The question here is at which strain along [001] under uniaxial stress the density of ScInN2 (P4/mmm) reaches 6.517 g/cm³, within 0.005 g/cm³. We'll answer it with PBEsol calculations in GPAW. We can only run it at -1.5, -0.75, 0, +0.75 and +1.5 %, so those are the settings to pick from.

We start at 0 % and get 6.567 g/cm³. We know that stretching a crystal usually lowers its density. With the current value too high, the sensible next step is +0.75 %, and that gives 6.544 g/cm³. If you draw a straight line through the last two points, it reaches the target near +1.63 %. So we go to +1.5 %, the closest available, and get 6.520 g/cm³. So we're within the tolerance, and that ends the search.

All the runs we just went through are collected below, in the order they were made.

| strain (%) | density (g/cm³) |
|---|---|
| 0 | 6.567 |
| 0.75 | 6.544 |
| 1.5 | 6.520 |